The aim here is to find the biaxial strain in the (001) plane at which the mean nearest-neighbour distance of HfNb2Pb3O9 (Cmmm) reaches 2.1828 Å, within 0.0030 Å. Calculations with PBEsol in Quantum ESPRESSO provide the answer. Runs are available at -2.4, -1.2, 0, +1.2 and +2.4 % and at no other settings.

At -1.2 %, the opening run comes out at 2.1684 Å. It is known that stretching a crystal usually moves its atoms apart. Since the value found so far is too low, the search shifts accordingly to 0 %, where the result is 2.1832 Å. The result sits close enough to the target to count as a hit, and the search finishes after two runs.